Which of 16 crystals of space group P-6m2 gives a density of 10.7 g/cm³? We accept results within 0.4 g/cm³. Calculations use PBEsol in Quantum ESPRESSO 7.5, one candidate at a time. Each candidate comes with a known mean atomic mass, shown here.

| candidate | mean atomic mass (u) |
|---|---|
| Ru3Si2 | 71.88 |
| La2Ni2I | 104.42 |
| K10N3Cl | 33.46 |
| Re3W | 185.62 |
| Na6GeSe | 36.19 |
| TiW2CN2 | 75.93 |
| HfNb2VN4 | 58.91 |
| ScV2BrN2 | 42.46 |
| Sc2GaN3 | 33.61 |
| TaNb3N4 | 64.46 |
| Zr2CN | 52.12 |
| Ni2BrN | 52.82 |
| TiAlMoC | 45.70 |
| ZrWC2 | 74.77 |
| ZrTa2N3 | 82.52 |
| HfTiN2 | 63.59 |

Earlier results for crystals of space group P-6m2 show a trend. Those with a higher mean atomic mass mostly have a higher density. We use this to guide the choice.

The search begins with ScV2BrN2, which gives 5.6 g/cm³. Since the value is too low, we look for a higher mean atomic mass. ZrTa2N3 has 82.52 u. It gives 12.4 g/cm³. Drawing a straight line through the last two results gives a mean atomic mass of about 72.50 u. We pick Ru3Si2, whose mean atomic mass of 71.88 u is closest. It gives 8.3 g/cm³. From a linear estimate, the target sits at a mean atomic mass of about 78.11 u. TiW2CN2 (75.93 u) is the closest candidate left. We get 12.7 g/cm³. This is too high. So we pick a crystal with a lower mean atomic mass: ZrWC2, at 74.77 u. It gives 10.8 g/cm³. This crystal meets the target of 10.7 g/cm³ within the tolerance. We stop here, after five runs.